Screening crystals that contain arsenic for a chosen effective hole mass

Among 10 crystals that contain arsenic, we are looking for one with an effective hole mass of 1.13 mₑ, within 0.01 mₑ. We compute the effective hole mass for one crystal after another, using PBEsol in VASP 6.6.1. Earlier calculations give us the band gap of every candidate, as listed here:

```
candidate      structure  band gap (eV)
AlGa2As3          P6_3mc          0.698
Al3B2As3P2           R3m          0.421
CaBe2As2           P-3m1          0.563
AlIn6As2P5           R3m          0.344
KZnAs           P6_3/mmc          0.382
AsP2N5                Cm          2.431
Al3GaSb2As2         Amm2          0.392
Al3Ga2In2As7       I-4m2          0.687
Al12BiSb4AsP6         Cm          0.455
Y2BeAs2Te          P-6m2          0.680
```

We can use a trend from earlier results: among crystals that contain arsenic, the band gap and the effective hole mass mostly rise together. So when the effective hole mass should be larger, we pick a candidate whose band gap is larger.

The first candidate is AlIn6As2P5, which gives 0.10 mₑ. With the value below the target, AlGa2As3 is tried next for its larger band gap of 0.698 eV. The result is 0.13 mₑ. As the result falls short of the target, AsP2N5, with a larger band gap of 2.431 eV, is calculated next and gives 1.13 mₑ. So this crystal is the one we wanted, and we are done.